For 12 crystals of space group Fmmm that contain platinum I look for a mean nearest-neighbour distance of 2.50 Å, allowing 0.02 Å. The mean nearest-neighbour distance is calculated in MACE 0.3.16 with MACE-MPA-0, one candidate after another. For every candidate I already have the mean atomic mass, as the following table shows.

| candidate | mean atomic mass (u) |
|---|---|
| Pd3PtS4 | 80.3 |
| Cs2Pd2PtS4 | 89.1 |
| FeNi8Pt7 | 118.2 |
| Cr2Pd3Pt3 | 126.1 |
| PdPt3S4 | 102.5 |
| Fe2Co3Pt3 | 109.2 |
| AlCuPt | 95.2 |
| Ga2Pd3Pt3 | 130.5 |
| Cs2Pt3Se4 | 129.7 |
| Cs2Pd2PtSe4 | 110.0 |
| Al2Co3Pt3 | 102.0 |
| FePtB | 87.2 |

I choose candidates with the help of earlier results for crystals of space group Fmmm that contain platinum: in these, the mean atomic mass and the mean nearest-neighbour distance mostly rise together, so a higher mean atomic mass points to a larger mean nearest-neighbour distance.

The first candidate is Pd3PtS4, and its mean nearest-neighbour distance comes out as 2.35 Å. Since the result lies below the target, I choose a candidate with a higher mean atomic mass. It is AlCuPt (95.2 u), and the result is 2.49 Å. So this is the crystal the search was meant to find.